For WSeS (Cm), the biaxial strain in the (100) plane is sought at which the volume per atom equals 18.2 Å³ to within 0.1 Å³. The calculations use GFN1-xTB in tblite 0.8.0. Runs may be made at -1.6, -0.8, 0, +0.8 and +1.6 %. No other settings are possible.

At 0 %, the first calculation yields 17.9 Å³.

It is known that stretching a crystal usually gives it more volume. With the current value too low, this points to +0.8 % as the next setting, which gives 18.1 Å³.

The result lies within the tolerance of the target value, so the search is complete after two runs.